Our target is a basal-plane Drude plasma energy of 3.856 eV for AlCo (CsCl type), within 0.006 eV. We vary the biaxial strain in the (001) plane and calculate each setting with PBE in VASP 6.6.1. The answer has to come from a fixed set of settings, because runs are possible only at -1.6, -0.8, +0.8 and +1.6 %.

We start with -0.8 % and obtain 3.888 eV. Too high. With only one run we lack a direction, so we calculate at +0.8 % and find 3.943 eV. A linear estimate from the last two runs points to about -1.73 %. We run at -1.6 %, the closest setting we have, and get 3.859 eV. The result matches 3.856 eV within the tolerance, which ends the search.